### The share of In replaced by Al that gives GaIn3Te3Se (Immm) a chosen lattice parameter c

Runs with SevenNet-l3i5 in SevenNet search for the share of In replaced by Al that brings the lattice parameter c of GaIn3Te3Se (Immm) to 11.6651 Å, within 0.0300 Å. Runs are possible only at 0, 33.3, 66.7 and 100 %.

At 33.3 %, the first result is 12.0293 Å. The value exceeds the target. To find the direction, a second run is made at 66.7 %. Result: 11.6830 Å. Here the search ends, since the result is within the tolerance.